This entry identifies which of 11 crystals that contain cadmium has a transverse speed of sound of 2.489 km/s, within 0.040 km/s. It calculates the transverse speed of sound for one candidate at a time with MACE-MPA-0 in MACE 0.3.16.

The following table gives the mean nearest-neighbour distance of each candidate from earlier calculations.

```json
[
  {"candidate": "ZnCd2CuGe2O8 (Pm)", "mean nearest-neighbour distance (Å)": 2.0038},
  {"candidate": "CdCo (P6/mmm)", "mean nearest-neighbour distance (Å)": 2.6275},
  {"candidate": "ZnCd4Te5 (Imm2)", "mean nearest-neighbour distance (Å)": 2.8032},
  {"candidate": "CdPb2Se3 (P-3m1)", "mean nearest-neighbour distance (Å)": 2.9972},
  {"candidate": "Ga2CdO4 (R3m)", "mean nearest-neighbour distance (Å)": 1.9706},
  {"candidate": "ZnCdSn2O4 (Pm)", "mean nearest-neighbour distance (Å)": 2.1125},
  {"candidate": "Nb2Cd3As4 (P-43m)", "mean nearest-neighbour distance (Å)": 2.6027},
  {"candidate": "Zn2CdHgS4 (Cm)", "mean nearest-neighbour distance (Å)": 2.4118},
  {"candidate": "Cd2Ge2Sb3P (C2)", "mean nearest-neighbour distance (Å)": 2.5410},
  {"candidate": "ZnCdTe2 (I-42d)", "mean nearest-neighbour distance (Å)": 2.7385},
  {"candidate": "MgCdSe2O8 (C2/m)", "mean nearest-neighbour distance (Å)": 1.7502}
]
```

Among crystals that contain cadmium, a larger mean nearest-neighbour distance mostly goes with a lower transverse speed of sound, according to earlier results. The search uses this to choose candidates.

1. Starting with ZnCd4Te5, the search obtains 1.559 km/s.
2. Since the value lies below the target, the search picks Ga2CdO4, whose mean nearest-neighbour distance of 1.9706 Å is smaller. It gives 2.490 km/s.

With this match, the search concludes after two runs.